The energy above the bulk of WPBr (R3m) is to be brought to 1.207 J/m², within 0.001 J/m². The required number of layers is found by runs with PBE+D3(BJ), done in GPAW. Only the settings 1, 2, 3 and 5 layers are available for runs.

First, 2 layers is tried. It gives 1.185 J/m².

This result is too low. To find the direction, a second run is needed. At 3 layers, it gives 1.207 J/m².

The target of 1.207 J/m² is therefore reached within the tolerance. The search stops here.